The task is to find, among 11 crystals of 5 elements, a crystal whose band gap is 2.6 eV within 0.1 eV. Each candidate is computed in turn with PBE in Quantum ESPRESSO 7.5. From earlier calculations we already have the formation energy for every candidate:

| candidate | formation energy (eV/atom) |
|---|---|
| YAl2Ga4AsN8 (I-4m2) | -0.4837 |
| NaZrTiBiO6 (Cm) | -2.4530 |
| CaHfTiPbO6 (P-42_1m) | -2.8137 |
| NaLi3Ta2Nb2O12 (Cm) | -2.5002 |
| NaLiNbSbO6 (R3) | -2.0232 |
| MgZnGeSnN4 (P1) | -0.2437 |
| ZrHfNbCN2 (Pmmn) | -1.2879 |
| Ba2Hf4SnPbO12 (Pmm2) | -2.9438 |
| Na2LiC3N3O3 (Cm) | -0.9970 |
| ZnCdSnPb2Se5 (Cm) | -0.4705 |
| MgSiGeSnN4 (P1) | -0.3814 |

For crystals of 5 elements, a higher formation energy mostly goes with a smaller band gap, as earlier results show. We use this to choose. A first calculation on ZrHfNbCN2 returns 0.0 eV. As the value falls short of the target, the next candidate should have a lower formation energy. This is Ba2Hf4SnPbO12, at -2.9438 eV/atom, which gives 3.3 eV. The last two results, joined by a straight line, point to a formation energy of about -2.5925 eV/atom. Nearest among those left is NaLi3Ta2Nb2O12 (-2.5002 eV/atom), which yields 3.6 eV. Contrary to expectation, NaLi3Ta2Nb2O12 takes us further from the target, a sign that formation energy is not all that counts. We continue searching. To bring the result down, the search picks a crystal with a higher formation energy: NaLiNbSbO6 (-2.0232 eV/atom). It gives 2.6 eV. With this crystal the search ends after four runs.